# Pressure and the lattice parameter a of SiC (zinc blende)

This search looked for the pressure that brought the lattice parameter a of SiC (zinc blende) to 4.3389 Å, within 0.0020 Å, using PBEsol calculations in SIESTA. The settings open to the runs were limited to 0, 2, 4 and 6 GPa.

The first calculation was done at 2 GPa and gave 4.3631 Å.

At this point the result was too high. It is known that pressure usually shortens the lattice parameters, so the search moved to 6 GPa. This gave 4.3379 Å.

With 4.3379 Å at 6 GPa, the target was met and the search stopped after two runs.